Among 11 crystals of space group P2_1/m that contain nitrogen, we look for a minimum direct gap of 1.835 eV, within 0.050 eV. Calculations with PBEsol in VASP test the candidates one after another. Below is the mean nearest-neighbour distance of each candidate, taken from earlier calculations.

```
candidate  mean nearest-neighbour distance (Å)
Si2CN4                                    1.58
Sc3BN4                                    1.87
Ge2SnN4                                   1.86
HfSi2N4                                   1.78
Hf2N2O                                    2.05
Hf2GeN4                                   1.94
ZrSi2N4                                   1.78
Si2SnN4                                   1.77
HfGe2N4                                   1.87
Si2PbN4                                   1.78
Sc2InN3                                   2.23
```

We can use a trend here. Earlier results for crystals of space group P2_1/m that contain nitrogen show that the minimum direct gap is mostly smaller where the mean nearest-neighbour distance is larger. This points to the next candidate.

The first candidate is Sc3BN4. Its minimum direct gap comes out at 0.434 eV. Below target, so the search turns to a smaller mean nearest-neighbour distance. Si2CN4 has 1.58 Å and gives 2.368 eV. Above target, so the search turns to a larger mean nearest-neighbour distance. Si2SnN4 has 1.77 Å and gives 2.300 eV. Too high. We move to a larger mean nearest-neighbour distance and pick Ge2SnN4 (1.86 Å). The result is 1.156 eV. Too low. We move to a smaller mean nearest-neighbour distance and pick ZrSi2N4 (1.78 Å). The result is 1.877 eV. This is within the tolerance. It is the crystal we were looking for.